To find a volume per atom of 24.317 Å³ within 0.800 Å³ among 10 crystals with the rock-salt structure, candidates are calculated one at a time with SevenNet-l3i5 in SevenNet 0.13.0.

Each candidate's mean atomic mass, already known, is listed in the table.

<table>
<tr><th>candidate</th><th>mean atomic mass (u)</th></tr>
<tr><td>TiC</td><td>29.9</td></tr>
<tr><td>TbAs</td><td>116.9</td></tr>
<tr><td>LaTe</td><td>133.3</td></tr>
<tr><td>ZnTe</td><td>96.5</td></tr>
<tr><td>CuO</td><td>39.8</td></tr>
<tr><td>CuTe</td><td>95.6</td></tr>
<tr><td>TbTe</td><td>143.3</td></tr>
<tr><td>TaAs</td><td>127.9</td></tr>
<tr><td>TaSi</td><td>104.5</td></tr>
<tr><td>LuS</td><td>103.5</td></tr>
</table>

For crystals with the rock-salt structure, earlier results indicate that the volume per atom is mostly larger where the mean atomic mass is higher. This guides the choice.

1. For the first candidate, LuS, the volume per atom is 19.490 Å³.
2. The value falls short of the target, so LaTe, with a higher mean atomic mass of 133.3 u, comes next and gives 34.198 Å³.
3. The straight line through the last two results reaches the target near a mean atomic mass of 113.3 u. The nearest candidate left is TbAs (116.9 u), with 25.071 Å³.

It is thus the crystal sought, identified after three runs.